# Which of the films that contain titanium had the ionisation energy we wanted

The search ran over 14 films that contain titanium, looking for an ionisation energy of 4.3 eV within 0.2 eV. Candidates were calculated one after another with r2SCAN in VASP. Before any of this, the crystal structures had been relaxed with PBE.

Earlier calculations had already given us the band gap of all the candidates. They are listed here.

```
candidate	crystal structure	film	band gap (eV)
TiTl2As2S6(10-10)	P-3	11.4 Å	1.22
ZrTiO4(010)	P2_12_12	7.7 Å	2.98
Ba2TiO4(001)	I4/mmm	20.2 Å	2.17
TiNiSi(110)	half-Heusler	7.9 Å	0.22
MgTi2O5(001)	Cmcm	15.2 Å	2.56
Ti3Se2O4(001)	–	7 Å, Se at the surface	0.82
HfTiC2(10-10)	R-3m	3.7 Å	0.59
TiWO4(001)	P2_1/c	5.0 Å	0.57
TiSnS4(110)	Imma	7.6 Å	0.84
MgTiN2(001)	Pnma	10.7 Å	1.50
Ti2SO3(100)	–	9 Å, S at the surface	0.31
MgTiO3(001)	C2/m	17.8 Å	2.53
TiO2(010)	Pnma	7.5 Å	3.65
HfTiO4(010)	P2_1/c	9.5 Å	3.32
```

For films that contain titanium, earlier results suggested that when the band gap was larger, the ionisation energy was mostly higher too. That steered the choice. The search began with Ti2SO3(100), at 6.5 eV. It was too high, so we went for a crystal with a smaller band gap. That was TiNiSi(110), at 0.22 eV, and it came out at 4.2 eV. That result met the target, and we were done after two runs.